The question is which biaxial strain in the (11-20) plane gives Al4C3 (R-3m) a volume per atom of 12.38 Å³, allowing a deviation of 0.04 Å³. I answer it with CP2K, at the PBE level. Only the settings 0, +1.5, +3 and +4.5 % are open to calculation.

The first run, at 0 %, gives 11.55 Å³. So far the result is too low. It is known that stretching a crystal usually gives it more volume. This points me to +3 %, and that run gives 12.09 Å³.

A straight line through the last two runs reaches the target at about +4.6 %. The nearest setting available is +4.5 %, which gives 12.37 Å³. So +4.5 % is the answer, with 12.37 Å³, reached in three runs.